Calculations with r2SCAN in VASP are run on one candidate at a time to find which of 14 bismuth-doped crystals has a change in volume per atom of 2.631 %, within 0.200 %.

For each candidate, the distance to the site's neighbours is already available from earlier calculations and is collected in the table that follows.

<table>
<tr><th>candidate</th><th>crystal structure</th><th>defect</th><th>mean distance to neighbours (Å)</th></tr>
<tr><td>Ba2ZrSnO6</td><td>P4/mmm</td><td>Bi-doped, cell of 40 atoms</td><td>2.177</td></tr>
<tr><td>IrRuO4</td><td>P-42_1m</td><td>Bi-doped, cell of 24 atoms</td><td>2.127</td></tr>
<tr><td>Si2Sn</td><td>Pm</td><td>Bi-doped, cell of 24 atoms</td><td>2.755</td></tr>
<tr><td>VO2</td><td>P4_2/mnm</td><td>Bi-doped, cell of 24 atoms</td><td>2.232</td></tr>
<tr><td>In2O3</td><td>R-3c</td><td>Bi-doped, cell of 40 atoms</td><td>2.337</td></tr>
<tr><td>Na2CdPb</td><td>F-43m</td><td>Bi-doped, cell of 32 atoms</td><td>3.345</td></tr>
<tr><td>ZrTi2N3</td><td>P-3m1</td><td>Bi-doped, cell of 24 atoms</td><td>2.368</td></tr>
<tr><td>Ta3CN2</td><td>R32</td><td>Bi-doped, cell of 24 atoms</td><td>2.486</td></tr>
<tr><td>SiSn</td><td>R3m</td><td>Bi-doped, cell of 30 atoms</td><td>2.793</td></tr>
<tr><td>NaAlTeS</td><td>Pmm2</td><td>Bi-doped, cell of 32 atoms</td><td>2.690</td></tr>
<tr><td>Ag3AsS4</td><td>P-43m</td><td>Bi-doped, cell of 32 atoms</td><td>2.570</td></tr>
<tr><td>Mg2Si</td><td>antifluorite</td><td>Bi-doped, cell of 48 atoms</td><td>2.936</td></tr>
<tr><td>PbTe</td><td>rock salt</td><td>Bi-doped, cell of 32 atoms</td><td>3.217</td></tr>
<tr><td>Si3GeO8</td><td>Cmmm</td><td>Bi-doped, cell of 48 atoms</td><td>2.105</td></tr>
</table>

Since earlier results for bismuth-doped crystals show that those with a larger distance to the site's neighbours mostly have a smaller change in volume per atom, the distance to the site's neighbours served as a guide in choosing the next candidate. The search begins with Bi-doped Mg2Si, and the calculation gives 1.501 %. To bring the value up, the search turns to Bi-doped NaAlTeS, which has a smaller distance to the site's neighbours of 2.690 Å. Its result is 0.438 %. The result for Bi-doped NaAlTeS moved away from the target, against the rule of thumb, which shows that the distance to the site's neighbours is not all that matters. The search continues from here. Being below the target, this calls for a smaller distance to the site's neighbours. The next candidate is therefore Bi-doped VO2, whose distance to the site's neighbours of 2.232 Å leads to 7.116 %. Drawing a straight line through the two most recent results places the target near a distance to the site's neighbours of 2.540 Å. The nearest remaining candidate is Bi-doped Ag3AsS4 (2.570 Å), which yields 2.588 %. This crystal is the one that was looked for, and the search stopped here.